The pressure is varied until the lattice parameter c of MnNi (Amm2), calculated with PBEsol in GPAW 26.7.0, lies within 0.0040 Å of 4.2370 Å. Calculations are available only at 0, 5, 10 and 15 GPa.

Starting at 10 GPa, the value is 4.2053 Å.

5 GPa comes next and gives 4.2346 Å. It was chosen because the value so far is too low and pressure usually shortens the lattice parameters. That is close enough to 4.2370 Å. The search needed two runs in all.